Here we search among crystals. There are 10 crystals of space group P4/mmm that contain selenium to choose from. We want a density of 5.873 g/cm³ (within 0.100 g/cm³). Each calculation uses SevenNet 0.13.0 with SevenNet-l3i5 and covers one candidate.

Each candidate's mean atomic mass is known in advance. The table gives it:

| candidate | mean atomic mass (u) |
|---|---|
| Zn2SeS | 60.4 |
| KLaRu2Se6 | 85.4 |
| SrCaCu2Se4 | 71.3 |
| GaInSe2 | 85.6 |
| Cd4Te2SeS | 102.0 |
| InAuSe | 130.3 |
| Mg6TeSe2S3 | 44.0 |
| SnPbSeO2 | 87.4 |
| Zn4Te2SeS | 78.5 |
| Hg4Te2SeS | 146.1 |

Among crystals of space group P4/mmm that contain selenium, a higher mean atomic mass mostly goes with a higher density. This guides our choice.

Candidate one is Cd4Te2SeS, with a result of 6.600 g/cm³. Since the value exceeds the target, the next candidate should have a lower mean atomic mass. This is SnPbSeO2, at 87.4 u, which yields 7.698 g/cm³. With SnPbSeO2, we got further from the target, not closer. The rule of thumb failed here. Other factors matter besides the mean atomic mass. The search continues. Since the value exceeds the target, the next candidate should have a lower mean atomic mass. This is Mg6TeSe2S3, at 44.0 u, which yields 3.582 g/cm³. Draw a straight line through the last two results. It puts the target at a mean atomic mass of about 68.2 u. Of the candidates left, SrCaCu2Se4 comes nearest, at 71.3 u. It gives 5.110 g/cm³. A linear estimate from the last two results points to a mean atomic mass near 84.9 u. The closest remaining candidate is KLaRu2Se6, with 85.4 u. Its result is 5.861 g/cm³. This crystal is the one we were looking for.